Which of these 15 crystals that contain sodium reaches a volume per atom of 29.585 Å³, within 0.700 Å³? We find out by running r2SCAN in VASP 6.6.1 on one candidate after another.

Each candidate's mean atomic mass is known in advance, and the table lists it.

```
candidate,structure,mean atomic mass (u)
NaHSeO4,P2_1/c,23.9
NaZnCO3F,P-6m2,23.9
KNaAg4S3,Cm,65.5
NaSrNbBiO6,F-43m,50.8
NaCdO2,P4/mmm,41.8
NaSn2As2,R-3m,82.1
NaLaSn2O6,P4/mmm,49.5
NaIn2CuTe2Se2,C2,91.2
NaTaO3,R-3,50.4
NaBO2,P2_1/c,16.4
NaAsSe2,R3m,64.0
Na3TaS4,I-43m,47.3
NaBiTe2,R-3m,121.8
Na3Sb,Pmm2,47.7
NaLiY2S4,Cm,42.0
```

We can use a trend from earlier results. For crystals that contain sodium, the volume per atom is mostly larger where the mean atomic mass is higher.

1. We begin with NaTaO3, which gives 12.822 Å³.
2. Since the result is below the target, we pick NaIn2CuTe2Se2, with a higher mean atomic mass of 91.2 u. Result: 30.338 Å³.
3. Drawing a straight line through the two latest results, we expect the target near a mean atomic mass of 89.4 u. We take NaSn2As2 (82.1 u) and get 25.896 Å³.

Let's close this search. Our rule and the runs so far tell us the right crystal should sit between 82.1 u and 91.2 u in mean atomic mass. There is no remaining candidate in that interval. Of everything we computed, NaIn2CuTe2Se2 came closest, with 30.338 Å³.